The in-plane Young's modulus across sheets that contain selenium and how to hit a target

To find which of 11 sheets that contain selenium has an in-plane Young's modulus of 71.6 N/m within 3.0 N/m, we run PBEsol calculations in Quantum ESPRESSO 7.5, one candidate at a time.

Each candidate's mean nearest-neighbour distance has been calculated before, and the values are gathered here.

| candidate | mean nearest-neighbour distance (Å) |
|---|---|
| ZrSe2 | 2.6741 |
| TiSe2 | 2.5324 |
| MoSeS | 2.4337 |
| Tl2Se | 2.9854 |
| ReSeS | 2.4299 |
| WMoSe4 | 2.5173 |
| NbSe2 | 2.5870 |
| HfSe2 | 2.6829 |
| GeSe2 | 2.5518 |
| In2SeS | 2.5771 |
| MoSe2 | 2.5142 |

Looking at earlier results for sheets that contain selenium, a larger mean nearest-neighbour distance usually comes with a lower in-plane Young's modulus. The search makes use of this. First up is MoSe2, which gives 114.2 N/m. The last result is too high, which points to a crystal with a larger mean nearest-neighbour distance. For HfSe2, with 2.6829 Å, we get 69.8 N/m. So this crystal is the one sought, found in two runs.